The density of states at the Fermi level of crystals that contain lead: locating a match

Among 9 crystals that contain lead, which one has a density of states at the Fermi level of 0.44 states/eV per atom (within 0.02 states/eV per atom)? We compute candidates singly with PBEsol in VASP.

Earlier calculations supply the mean nearest-neighbour distance for all candidates. We list them in the table below.

| candidate | structure | mean nearest-neighbour distance (Å) |
|---|---|---|
| SrZrOsPbO6 | I-4 | 2.13 |
| ZrTaPb2O6 | Fm-3m | 2.19 |
| HfTaPb2O6 | Fm-3m | 2.19 |
| WPb2 | P6_222 | 2.96 |
| TiTaPb2O6 | Fm-3m | 2.15 |
| Sc2SnPbO6 | P4/mmm | 2.15 |
| Y2MnFePb2 | P-4m2 | 2.89 |
| Y2MnCoPb2 | P-4m2 | 2.82 |
| MgPb2H6 | I4/mmm | 2.09 |

To choose candidates, we use a trend from earlier results: among crystals that contain lead, a larger mean nearest-neighbour distance mostly comes with a higher density of states at the Fermi level.

First we compute MgPb2H6 and find a density of states at the Fermi level of 0.07 states/eV per atom. Since the value is too low, we choose Y2MnCoPb2, with a larger mean nearest-neighbour distance of 2.82 Å, and obtain 0.75 states/eV per atom. We need a smaller mean nearest-neighbour distance and take ZrTaPb2O6, with 2.19 Å. It returns 0.43 states/eV per atom. The result satisfies the target 0.44 states/eV per atom, so the search ends here. It takes three runs.